This section determines the pressure for which the lattice parameter c of AlInCu2O4 (P2/m) is 5.948 Å within 0.002 Å. All runs use PBEsol in ABINIT. Runs are available at 0, 1.5, 3 and 4.5 GPa and at no intermediate or further settings.

The first calculation is done at 3 GPa and gives 5.938 Å. Because pressure usually shortens the lattice parameters, a value that is too low indicates which side to search. The next setting was 1.5 GPa, and the result was 5.947 Å. This meets the target within the tolerance. The search stops here, with two runs made in total.